## Search over biaxial strain in the (0001) plane for a target mean nearest-neighbour distance of Si9GeC2 (P3m1)

The question here is at which biaxial strain in the (0001) plane the mean nearest-neighbour distance of Si9GeC2 (P3m1) comes within 0.0010 Å of 2.1622 Å. I answered it with PBE calculations in GPAW. Only the settings 0, +0.75, +1.5 and +2.25 % are open to calculation here.

At +0.75 %, the first run gives 2.1690 Å. So far the value is too high. Since stretching a crystal usually moves its atoms apart, I moved to 0 %, which gives 2.1617 Å.

This is within the tolerance, so I ended the search here. Between the runs, an interpolation puts exactly 2.1622 Å at about +0.051 %.